Selecting from crystals of space group I-42d that contain nitrogen by density

Among 13 crystals of space group I-42d that contain nitrogen, one with a density of 6.307 g/cm³, within 0.100 g/cm³, is sought. Candidates are calculated one at a time with PET-MAD-S 1.6 in UPET.

The mean atomic mass of each candidate is already known and is listed below.

```
candidate,mean atomic mass (u)
TiSi2N4,22.87
GeSnN2,54.84
CuSbN2,53.33
ScAlN2,24.99
Ge2SiN4,32.77
GaAlN2,31.18
TiSn2N4,48.76
HfSi2N4,41.53
SiC2N4,15.45
CaGeN2,35.18
NaSbN2,43.19
Si2GeN4,26.40
ZrSi2N4,29.06
```

In crystals of space group I-42d that contain nitrogen, as earlier results show, the density mostly rises with the mean atomic mass, being higher where the mean atomic mass is higher, and the choice follows this.

Starting with Ge2SiN4, the result is 5.122 g/cm³. The result is too low, which points to a higher mean atomic mass. The next candidate is therefore NaSbN2, with a mean atomic mass of 43.19 u, and it gives 4.608 g/cm³. The rule of thumb fails for NaSbN2, whose result moved away from the target, so more than the mean atomic mass is at work. The search goes on. Since the result is too low, GeSnN2 is taken next, with its higher mean atomic mass of 54.84 u. It gives 6.315 g/cm³. The crystal sought is thus found, its value meeting the target of 6.307 g/cm³ within the tolerance.